The target is a minimum direct gap of 1.41 eV, within 0.10 eV. There are 9 crystals that contain oxygen to choose from. Candidates are calculated one by one, using PBEsol in VASP. The table lists the mean atomic mass of each candidate. These values are already known.

| candidate | structure | mean atomic mass (u) |
|---|---|---|
| CdSi2GeO7 | C2 | 32.11 |
| TaAlPb2O6 | Pmm2 | 71.83 |
| Sc4HfSi2GeO14 | Cm | 32.32 |
| LaNbO4 | Cmmm | 49.30 |
| Zr2HfSiO8 | Cm | 43.08 |
| RuSO | Pmn2_1 | 49.71 |
| RbHSO4 | P2_1/c | 26.08 |
| Li2Nb2PbO7 | I4/mmm | 43.24 |
| NaHO | R3m | 13.33 |

Earlier results for crystals that contain oxygen show a trend. Those with a higher mean atomic mass mostly have a smaller minimum direct gap. This guides the choice. The first candidate is RbHSO4. Its minimum direct gap comes out at 5.61 eV. Too high. The next candidate needs a higher mean atomic mass. That is RuSO, at 49.71 u. Its result is 1.35 eV. The value lies within the tolerance. The crystal we wanted has been found.